**Tuning the electron affinity of CaCl2 (Pnnm) through the thickness of a film with (010) faces**

To find the thickness of a film with (010) faces at which CaCl2 (Pnnm) attains an electron affinity of 2.301 eV, within 0.006 eV, we performed a series of r2SCAN calculations with GPAW 26.7.0. Since runs are possible only at 9.6, 12.8, 16 and 19.2 Å, the answer is restricted to these values.

The first calculation, at 12.8 Å, gives 2.263 eV. With the value below the target and only one run available, we probed the dependence with a calculation at 16 Å, which gives 2.302 eV. The result is thus within the tolerance, and the search concluded after two runs in total.